Target: a minimum direct gap of 3.225 eV for La2MgTiO6 (P2_1/c), within 0.007 eV. To get there, the strain along [100] under uniaxial stress is changed and each run is calculated in CP2K 2026.2 with LDA. All calculations start from structures relaxed with PBEsol. We can set up runs at -1.6, -0.8, 0, +0.8 and +1.6 % and at no other setting.

At -0.8 % the result is 3.336 eV.
Too high so far, and one run does not show which way to go. A second run at -1.6 % gives 3.371 eV.
Drawing a straight line through the two latest results points to roughly +1.74 %. At +1.6 %, the nearest setting, the value is 3.223 eV.
That is within the tolerance of the target, so the search stops here.